This search looked for a crystal among 8 crystals of two elements whose transverse speed of sound was 2.070 km/s to within 0.200 km/s. Each candidate was calculated separately with PBEsol in ABINIT.

Values of volume per atom for each candidate, taken from earlier calculations, were as follows.

```
candidate     structure  volume per atom (Å³)
AlF3          ReO3 type                  11.7
LuAu          CsCl type                  21.0
LiBr           wurtzite                  24.5
Li2O       antifluorite                   8.1
Li5Mg3             Cmmm                  20.0
CsAu          CsCl type                  36.3
HgS         zinc blende                  25.5
SnS           rock salt                  23.7
```

Candidates were picked using a trend seen in earlier results for crystals of two elements, where those with a larger volume per atom mostly showed a lower transverse speed of sound.

Starting with Li5Mg3, the result was 3.039 km/s. The value was too high. The search moved to a larger volume per atom with LiBr (24.5 Å³), which gave 1.435 km/s. The last two results, joined by a straight line, suggested a volume per atom of about 22.7 Å³. The next run was therefore for SnS, at 23.7 Å³, and gave 2.503 km/s. Outcome of the search: no match. Following the results and the rule used to choose candidates, the volume per atom of the wanted crystal was expected to lie between 23.7 Å³ and 24.5 Å³. No untried candidate was in that window. The closest value, 2.503 km/s, came from SnS.